Which of these 13 sheets that contain tin has a minimum direct gap of 0.985 eV, within 0.060 eV? We calculate the minimum direct gap one candidate at a time with PBEsol in GPAW. Here is the mean nearest-neighbour distance of each candidate, as found in earlier calculations.

```
candidate    mean nearest-neighbour distance (Å)
SnI2                                       3.163
ScSnSbS4                                   2.658
SnPbTe2                                    2.933
ZrSn2S6                                    2.553
Cd2Sn2P2IBr                                2.721
ZnGeSn2O4                                  2.011
GeSnSeS                                    2.538
CdSnBi2S6                                  2.553
Ge5SnSe3O3                                 2.094
Pt3SnSe8                                   2.521
HgSnBi4Te8                                 2.995
SnS                                        2.556
Hf3SnSe7S                                  2.623
```

In earlier results for sheets that contain tin, the minimum direct gap was mostly smaller where the mean nearest-neighbour distance was larger. This tells us which candidate to try next.

We start with SnS: 1.288 eV.

Above the target, so a larger mean nearest-neighbour distance is next: ScSnSbS4 with 2.658 Å. Result: 0.995 eV.

So this crystal is the one we were looking for.